Among 9 crystals of space group Pmn2_1, which one reaches a longitudinal speed of sound of 5.97 km/s, within 0.07 km/s? Candidates are calculated one by one with PET-OMat-S in UPET.

For all candidates, the mean atomic mass is known beforehand:

```
candidate,mean atomic mass (u)
ZrPdSi2,63
Ti2CoNiGe2,60
W3MoN4,88
Pd2SiGe,78
TiPtSi2,75
HfPtSi2,107
Al2AsP,40
ZrPtSi2,86
NiMoSi2,53
```

Earlier results for crystals of space group Pmn2_1 show that those with a higher mean atomic mass mostly have a lower longitudinal speed of sound, which helps guide the choice.

The first candidate is ZrPdSi2, and its longitudinal speed of sound comes out as 5.68 km/s. With the last result too low, NiMoSi2 follows (mean atomic mass 53 u, which is lower), and it gives 6.53 km/s. The last two results, joined by a straight line, reach the target at a mean atomic mass of about 60 u. So next is Ti2CoNiGe2, with 60 u, giving 5.96 km/s. It falls within the tolerance, so the crystal has been found.